**A search through crystals with the rock-salt structure for a wanted longitudinal speed of sound**

Which of 10 crystals with the rock-salt structure has a longitudinal speed of sound of 6.08 km/s, within 0.20 km/s? To answer this, the longitudinal speed of sound was calculated one candidate at a time using PBEsol in VASP 6.6.1.

Earlier calculations provide the volume per atom of all the candidates, and these values are collected in the following table.

| candidate | volume per atom (Å³) |
|---|---|
| EuS | 23.31 |
| TiAs | 16.83 |
| CaO | 13.62 |
| MgSe | 20.21 |
| KBr | 35.21 |
| SmS | 23.01 |
| RbBr | 40.13 |
| NiSe | 14.73 |
| LaP | 26.68 |
| NbP | 15.81 |

Since earlier results for crystals with the rock-salt structure show that a larger volume per atom generally comes with a lower longitudinal speed of sound, this was used as a guide in the search.

I started with LaP, and its longitudinal speed of sound comes out as 5.14 km/s. As this is too low, a crystal with a smaller volume per atom was needed, so MgSe (volume per atom of 20.21 Å³) came next and gave 5.43 km/s. The value is below the target, so the search moves to a candidate with a smaller volume per atom. This is TiAs, whose volume per atom is 16.83 Å³, and it gives 6.00 km/s. Since this result lies within the tolerance, this crystal is the one being looked for, and the search was complete after three runs.